Calculations with GPAW at the PBE0@PBE level were carried out candidate by candidate to find which of 10 films that contain aluminium has an electron affinity of 2.954 eV within 0.090 eV. Prior to these calculations, all structures were relaxed with PBEsol.

Earlier calculations provide the band gap for every candidate, as summarized below.

```
candidate         crystal structure    film  band gap (eV)
Al2SbAs(11-20)                 P3m1   4.2 Å          3.015
Al2O3(11-20)                   R-3c   7.2 Å          5.752
Al5InN6(010)                   C2/m  13.3 Å          2.142
TaAlO4(001)                    C2/m   6.2 Å          6.971
AlGaIn2As3P(010)                 Cm   6.2 Å          1.633
Al2InAsP2(11-20)               P3m1   4.0 Å          3.411
InAlN2(110)                   I-42d   5.0 Å          2.509
AlNO4(100)                     P2_1  11.6 Å          4.669
CaLiAlF6(11-20)                P312  10.0 Å          9.249
AlGa2AsP2(11-20)               P3m1   7.8 Å          2.489
```

For films that contain aluminium, earlier results indicate that the electron affinity is mostly smaller where the band gap is larger. We use this to guide the choice.

A first calculation for AlGa2AsP2(11-20) gives 3.640 eV.

The value lies above the target, and the next candidate, AlNO4(100), has a larger band gap of 4.669 eV. It yields 3.854 eV.

The value for AlNO4(100) departs further from the target, against the expected trend, so the band gap is evidently not the only factor. Being too high, this led us to a candidate with a larger band gap, namely TaAlO4(001) (6.971 eV), for which the calculation gives 1.510 eV.

On a linear estimate from the two most recent results, the target corresponds to a band gap near 5.553 eV. The closest remaining candidate is Al2O3(11-20), at 5.752 eV. Its result is 2.915 eV.

Since this lies within the tolerance, this crystal is the one that was looked for, and four runs were needed in all.